The task is to find the strain along [001] under uniaxial stress at which ZrTa2 (I4/mmm) has a transverse strain of 1.10 %, to within 0.10 %. The calculations use PBE in CP2K. Only the settings -3, -1.5, +1.5 and +3 % are available for runs.

Starting at +3 % gives −1.09 %. So far the result is too low. We know that a crystal that is stretched in one direction usually shrinks across it. This points to −1.5 % as the next setting, which gives 0.53 %. The last two runs define a line that meets the target near −3.1 %. Running at −3 %, the nearest setting, gives 1.07 %. The value is close enough to the target, so the search ends after three runs.